## Finding the share of O replaced by S that gives NaO (P-62m) a target band gap

The question addressed here is what share of O replaced by S gives NaO (P-62m) a band gap of 1.22 eV, to within 0.06 eV. Each step is a calculation with r2SCAN, carried out in the unnamed code. The available settings are limited to 0, 16.7, 66.7, 83.3 and 100 %.

The search begins at 16.7 %, which yields 1.88 eV.

Too high so far. To establish the direction, a second point is taken at 83.3 %, which yields 1.33 eV.

On a straight-line estimate the target falls at about 97 %, so the next run is at the nearest setting, 100 %. It gives 1.19 eV.

This is within the tolerance of the target, so the search ends here.